We screen 10 crystals of space group F-43m for a density of 7.5 g/cm³, within 0.4 g/cm³, calculating one candidate after another with PBEsol in VASP 6.6.1.

The mean atomic mass of each candidate is already known:

| candidate | mean atomic mass (u) |
|---|---|
| AlW4S8 | 78 |
| Mg4HfSiO8 | 31 |
| InCu4Ag | 79 |
| CoCuRePb | 129 |
| SrCdCuPd | 92 |
| BaSrPrSbO6 | 58 |
| NiCu2Pt | 95 |
| BaCaZrSnO6 | 48 |
| ScTiIr4 | 144 |
| NiCuRuMo | 80 |

The choice is guided by earlier results for crystals of space group F-43m: where the mean atomic mass is higher, the density is mostly higher as well.

1. The search begins with Mg4HfSiO8, at 4.9 g/cm³.
2. This is too low, so a crystal with a higher mean atomic mass is next: BaSrPrSbO6, at 58 u. It gives 6.3 g/cm³.
3. The last two results, joined by a straight line, point to a mean atomic mass of about 81 u. The nearest candidate left is NiCuRuMo (80 u), which gives 10.3 g/cm³.
4. A linear estimate from the last two results gives a mean atomic mass of about 65 u. The closest remaining candidate, AlW4S8 at 78 u, yields 7.5 g/cm³.

This lies within tolerance, so this crystal is the one sought.